**Which value of the share of Sr replaced by Ag gives SrO (rock salt) the wanted lattice parameter a**

We sought the share of Sr replaced by Ag at which the lattice parameter a of SrO (rock salt) reaches 5.1186 Å, within 0.0040 Å. The lattice parameter a was calculated with SevenNet-l3i5 in SevenNet. Only 0, 6.25, 12.5 and 25 % are available as settings for the runs.

The first run, at 6.25 %, gives 5.1893 Å.

Too high. The next run, at 0 %, shows which way to go: it gives 5.2061 Å.

Since the result moved away from the target, we tried 25 % instead. It gives 5.1169 Å.

The search stops here, since the result matches 5.1186 Å within the tolerance.